Which biaxial strain in the (001) plane gives TaNbAl2O8 (Cm) the density we want

Here's the question. At what biaxial strain in the (001) plane does the density of TaNbAl2O8 (Cm) reach 5.28 g/cm³, within 0.01 g/cm³? We answer it with PET-MAD-S 1.6 calculations in UPET. Runs are possible at 0, +1.2, +2.4 and +3.6 %. That's the full list.

The first run is at +2.4 %, and it gives 5.18 g/cm³. The last value was too low. We know stretching a crystal usually lowers its density. That tells us the side to search. 0 % is next, and it gives 5.37 g/cm³. The straight line through the last two results reaches the target near +1.1 %. So next is +1.2 %, the closest we have. That gives 5.28 g/cm³. Close enough to 5.28 g/cm³. We can stop.